The biaxial strain in the (001) plane at which the mean nearest-neighbour distance of Ga2AsN (Cm) reaches 2.121 Å, within 0.001 Å, is sought by calculations with PBEsol in VASP. Only the settings -1, -0.5, 0, +0.5 and +1 % are available for runs.

A value of 2.118 Å results from the initial run at 0 %. The value obtained so far is too low. Since stretching a crystal usually moves its atoms apart, +0.5 % was run next, and 2.121 Å was obtained. The result at +0.5 %, 2.121 Å, is within the tolerance, so +0.5 % is taken as the answer.